On the share of Nb replaced by Zr required for a prescribed density of SrNbO3 (cubic perovskite)

Using SevenNet 0.13.0 at the SevenNet-l3i5 level, we search for the share of Nb replaced by Zr at which the density of SrNbO3 (cubic perovskite) equals 5.08 g/cm³ within 0.02 g/cm³. The set of settings at which runs were possible comprises 0, 33.3, 66.7 and 100 % and no others.

The search starts at 33.3 % and returns 5.40 g/cm³. Because the value is too high and one run alone does not reveal which way to proceed, a second calculation at 0 % is carried out. It returns 5.54 g/cm³. The result departed further from the target, so 66.7 %, on the other side, is tried next. It returns 5.24 g/cm³. The change was in the correct direction yet insufficient. Continuing to 100 % yields 5.09 g/cm³. This value lies within the tolerance, and the search therefore ends after four runs.